The aim here is to find the strain along [0001] under uniaxial stress at which MgTe (wurtzite) has a minimum direct gap of 2.21 eV, within 0.01 eV, using PBE calculations in GPAW 26.7.0. Runs are possible at 0, +0.8, +1.6 and +2.4 % and at no other setting.

The search begins with a run at +2.4 %. The result is 2.12 eV. With the first run at the limit of the range giving too low a value, the remaining settings all lie on one side of it. Of these, +1.6 % is taken next. The result is 2.17 eV.

The last two runs, joined by a straight line, point to about +0.96 %. Running at the nearest available setting, +0.8 %, gives 2.21 eV. That is within the tolerance of the target value, and no further runs are needed.